**Using biaxial strain in the (010) plane to adjust the in-plane stress of Ni3PdSi2Ge2 (Pm)**

Our task is to find the biaxial strain in the (010) plane that brings the in-plane stress of Ni3PdSi2Ge2 (Pm) to 1.799 GPa, within 0.200 GPa. Each trial is a calculation with MACE-MPA-0, run in MACE. The choice is restricted. Runs are possible at -1.5, -0.75, +0.75 and +1.5 %, and not at values in between.

We start at -1.5 %. The result is -1.685 GPa. Here the result is too low. Since more stretching needs more tensile stress, we can tell where to look rather than guess. The next run uses +0.75 %, and it yields 0.870 GPa.

A linear estimate from the last two runs puts the target at about +1.57 %. The closest setting we can use is +1.5 %, and it gives 1.750 GPa. That is close enough to 1.799 GPa, and we can stop here.